At which share of In replaced by Al does the density of InN (zinc blende) reach 5.5 g/cm³, within 0.2 g/cm³? We answer this with PBEsol calculations in VASP. The choice of setting is limited to 0, 25, 50, 75 and 100 %.

The search begins at 0 %, which gives 6.9 g/cm³. The starting setting was at the edge of the range, and its value is too high. So the search can only move one way. Next is 50 %, with a result of 5.5 g/cm³. The value 5.5 g/cm³ at 50 % meets the target of 5.5 g/cm³. This took two runs.